The question here is which of 8 crystals that contain nickel has a maximum atomic spin moment of 0.85 μB, within 0.08 μB. We calculate the maximum atomic spin moment for one candidate at a time with AM05 in Quantum ESPRESSO. For each candidate, the volume per atom is already known from earlier calculations:

| candidate | volume per atom (Å³) |
|---|---|
| FeNi3 (Cu3Au type) | 10.51 |
| Ni3Pt (Cu3Au type) | 11.54 |
| FeNi2Pt (P-3m1) | 12.01 |
| NiPt (R-3m) | 12.92 |
| NiO (zinc blende) | 10.71 |
| MnNi3 (Cu3Au type) | 10.62 |
| NiPd (WC type) | 12.74 |
| FeCoNi2 (P-3m1) | 10.49 |

Among crystals that contain nickel, a larger volume per atom has mostly gone together with a smaller maximum atomic spin moment in earlier results, which helps guide the choice here.

We start with FeNi2Pt, which gives 2.69 μB.

Too high, so the next candidate should have a larger volume per atom. We take NiPt (12.92 Å³) and get 0.81 μB.

So this crystal matches within the tolerance, and the search stops here.